Target formation energy in crystals that contain zinc

The target is a formation energy of -1.03 eV/atom, within 0.06 eV/atom. The candidates are 9 crystals that contain zinc. They are calculated one after the other with rev-vdW-DF2 in VASP 6.6.1. The table lists the mean nearest-neighbour distance of each candidate from earlier calculations.

\begin{tabular}{lr}
\hline
candidate & mean nearest-neighbour distance (Å) \\
\hline
ZnSnS2 (Imma) & 2.4963 \\
ZnCdH4O4 (P2/m) & 1.2251 \\
ZnTe2C (R3m) & 2.2452 \\
Zn3SnTe2Se2 (Pm) & 2.6945 \\
Zn4SnTe4Se (P4mm) & 2.7938 \\
ZnGeO3 (R3m) & 1.9303 \\
ZnGa2S4 (R3m) & 2.3216 \\
TiZnO3 (R3c) & 1.9008 \\
ZnCd2SnO4 (I4mm) & 2.1946 \\
\hline
\end{tabular}

Earlier work on crystals that contain zinc links mean nearest-neighbour distance to formation energy. A larger mean nearest-neighbour distance mostly comes with a higher formation energy. The choice of candidates follows this.

1. For the first candidate, Zn3SnTe2Se2, the formation energy is -0.31 eV/atom.
2. Too high. Next comes ZnGa2S4, whose mean nearest-neighbour distance is smaller at 2.3216 Å. Its result is -0.71 eV/atom.
3. A straight line through the two latest results hits the target at a mean nearest-neighbour distance of roughly 2.0233 Å. The best match left is ZnGeO3 with 1.9303 Å. Its value is -1.43 eV/atom.
4. The last two results, joined by a straight line, suggest a mean nearest-neighbour distance of about 2.1477 Å. Next is ZnCd2SnO4, whose mean nearest-neighbour distance of 2.1946 Å comes nearest. It gives -1.03 eV/atom.

This crystal meets the target. No further candidates are needed.